The task is to find the share of Si replaced by Sn at which SiO2 (rutile) has a lattice parameter a of 4.3636 Å, to within 0.0300 Å, using calculations with PBEsol in CP2K. Only 0, 25, 50, 75 and 100 % are available as settings for the runs, and any answer must be chosen from among them.

At 0 %, where we start, the calculation gives 4.2070 Å. Run one took an extreme setting and fell short. Settings on one side are all that is left. Trying 25 % gives 4.3745 Å. This is close enough to 4.3636 Å, so the answer is 25 %, where we obtain 4.3745 Å. The search took two runs. An interpolation between the runs places the exact value of 4.3636 Å at about 23.4 %.